**Searching crystals of two elements for a target minimum direct gap**

Here I try to find, out of 10 crystals of two elements, one whose minimum direct gap is 4.36 eV within 0.10 eV. Each candidate is calculated separately with vdW-DF-cx in VASP 6.6.1. Earlier calculations provide the mean nearest-neighbour distance for each candidate, as follows.

```
candidate           mean nearest-neighbour distance (Å)
AlAs (wurtzite)                                   2.464
NaN3 (C2/m)                                       1.512
AlP (wurtzite)                                    2.371
SiSe2 (CdI2 type)                                 2.476
CdCl2 (R-3m)                                      2.644
SiC (zinc blende)                                 1.892
SnSe2 (CdI2 type)                                 2.729
CdSe (zinc blende)                                2.648
BN (wurtzite)                                     1.565
SnO2 (Pbcn)                                       2.046
```

Earlier results for crystals of two elements show that those with a larger mean nearest-neighbour distance mostly have a smaller minimum direct gap. I used this to choose among the candidates.

SnSe2 comes first, and its minimum direct gap is 0.84 eV. The last result falls short, so I turn to SnO2, whose mean nearest-neighbour distance of 2.046 Å is smaller. This gives 1.23 eV. Since the value is below the target, I choose NaN3, whose mean nearest-neighbour distance is smaller at 1.512 Å. Its result is 4.38 eV. This is the crystal I was looking for.